### Crystals that contain aluminium: which one has the wanted band gap

The target is a band gap of 1.04 eV, with a tolerance of 0.07 eV. There are 10 crystals that contain aluminium to choose from. Each band gap comes from an LDA calculation in CP2K 2026.2. Each candidate has a known mean nearest-neighbour distance from previous calculations. The table shows these values.

```
candidate         mean nearest-neighbour distance (Å)
AlGaIn2O6 (R3)                                 1.9620
AlInAsP (Pmn2_1)                               2.4344
AlBN2 (Pmc2_1)                                 1.6441
ScAlIn2N4 (P3m1)                               2.0224
Al2InP2N (I-4m2)                               2.1873
Al4P3N (P-43m)                                 2.1068
GaAlAs2 (Pmc2_1)                               2.4316
AlInAsP (Pm)                                   2.4272
Sc3AlC (Pm-3m)                                 2.3958
AlGa2P3 (Imm2)                                 2.3415
```

Candidates are chosen with one trend in mind. In earlier results for crystals that contain aluminium, those with a larger mean nearest-neighbour distance mostly show a smaller band gap.

For AlGa2P3, the first candidate, the band gap is 1.47 eV.

The result is above the target. The next candidate should have a larger mean nearest-neighbour distance. That is GaAlAs2, at 2.4316 Å, which gives 1.02 eV.

This matches the target of 1.04 eV within the tolerance. The search ends with this crystal.